To identify which of 9 crystals of space group P3m1 reaches a band gap of 2.2 eV, within 0.1 eV, the candidates are calculated in turn with WC in GPAW.

The table below lists the formation energy of the candidates as known from earlier calculations.

\begin{tabular}{lr}
\hline
candidate & formation energy (eV/atom) \\
\hline
CdHgSeS & -0.400 \\
Cd3HgSe2S2 & -0.489 \\
Ga3As2P & -0.326 \\
CdHg3S4 & -0.309 \\
Mg3CdS4 & -1.240 \\
HfTaC & -0.630 \\
GaBPN & -0.442 \\
LaScO3 & -3.398 \\
CdZnS2 & -0.701 \\
\hline
\end{tabular}

Earlier results for crystals of space group P3m1 indicate that a higher formation energy mostly comes with a smaller band gap, and the candidates are chosen with this in mind.

The search starts with CdHgSeS, giving 0.0 eV. The value lies below the target. The next candidate, Mg3CdS4, has a lower formation energy (-1.240 eV/atom) and yields 2.2 eV. The target value of 2.2 eV is reached with this crystal, after two runs in total.